We have 13 crystals of space group R-3m and want one whose mean nearest-neighbour distance is 1.707 Å, give or take 0.040 Å. The mean nearest-neighbour distance is calculated with LDA in CP2K 2026.2, one candidate at a time.

Each candidate's mean atomic mass is known in advance, and the list is below.

| candidate | mean atomic mass (u) |
|---|---|
| SnSb2Te2Se2 | 110.8 |
| Cd4SnS5 | 72.9 |
| Al3GaH12 | 10.2 |
| K2CdSe2O6 | 40.4 |
| GaAgO2 | 52.4 |
| Cd4SnSe5 | 96.3 |
| Pb6As3P | 149.9 |
| NiI2 | 104.2 |
| CaGe2 | 61.8 |
| CaSi2 | 32.1 |
| Sn2TeS3 | 76.9 |
| Cd4SnTe5 | 120.6 |
| In2GeTe4 | 116.1 |

For crystals of space group R-3m, past results suggest that a larger mean nearest-neighbour distance usually comes with a higher mean atomic mass. We pick candidates with that in mind.

The search opens with Sn2TeS3. Its mean nearest-neighbour distance is 2.620 Å. Too high. Going to a lower mean atomic mass, we tried Al3GaH12 (10.2 u) and got 1.707 Å. With that, we have found the crystal we wanted, and no further candidates need checking.